### Looking among films with (110) faces for a given work function

I go through 12 films with (110) faces one by one, calculating the work function with PBEsol in SIESTA, until one is within 0.06 eV of 4.96 eV.

From earlier calculations I already have the mean nearest-neighbour distance of each candidate:

| candidate | crystal structure | film | mean nearest-neighbour distance (Å) |
|---|---|---|---|
| TiNbCu2(110) | P4mm | 6.6 Å | 2.533 |
| CaLiMg2(110) | P4/mmm | 5.1 Å | 3.097 |
| AlRu(110) | CsCl type | 4.2 Å | 2.590 |
| Ti2CuRu(110) | P4/mmm | 4.3 Å | 2.484 |
| Al5CoNi4(110) | P4/mmm | 8.0 Å | 2.426 |
| LiAg(110) | – | 11 Å, Li at the surface | 2.672 |
| InN(110) | – | 8 Å, In at the surface | 2.277 |
| La2InAu3(110) | – | 8 Å, In at the surface | 2.877 |
| NiS2(110) | Pa-3 | 5.9 Å | 2.130 |
| NbInNi2(110) | P4/mmm | 6.6 Å | 2.541 |
| Ni2PtSn(110) | – | 8 Å, Sn at the surface | 2.575 |
| LiMgSn(110) | half-Heusler | 9.0 Å | 2.777 |

Earlier results for films with (110) faces show that those with a larger mean nearest-neighbour distance mostly have a smaller work function. I use this to choose the next candidate. The first crystal I calculate is LiMgSn(110), with a work function of 3.54 eV. That is below the target. I move to a smaller mean nearest-neighbour distance and take InN(110) (2.277 Å), which gives 4.42 eV. Below target, so I go to NiS2(110), with a smaller mean nearest-neighbour distance of 2.130 Å, and get 4.97 eV. Done. NiS2(110) reaches 4.97 eV, close enough to 4.96 eV, after three runs.